# Tuning the electron affinity of GeO2 (rutile) by thickness of a film with (100) faces

For GeO2 (rutile), the thickness of a film with (100) faces that gives an electron affinity of 5.857 eV, within 0.010 eV, is sought with TPSS calculations in VASP. Structures were relaxed beforehand with LDA. Runs can be made at 4.4, 6.6, 8.8 and 11 Å and at no other settings.

Starting at 4.4 Å gives 5.746 eV. The first run used the extreme setting and gave a value that is too low, so only settings on one side remain. The next is 6.6 Å, which gives 5.855 eV. That meets the target of 5.857 eV within tolerance. The search stops here, after two runs.